Which pressure gives ZrTiSiGe (Pm) the wanted mean nearest-neighbour distance

I want to know at which pressure the mean nearest-neighbour distance of ZrTiSiGe (Pm) reaches 2.536 Å, within 0.003 Å. I answer this with LDA calculations in Quantum ESPRESSO 7.5. The available runs cover 0, 3, 6, 9 and 12 GPa and nothing in between.

At 0 GPa the result is 2.553 Å. With the value too high, I used what is known from physics: pressure usually brings the atoms closer together. That pointed me to 3 GPa, and the run gave 2.536 Å. This result meets the target within the tolerance, and two runs were enough.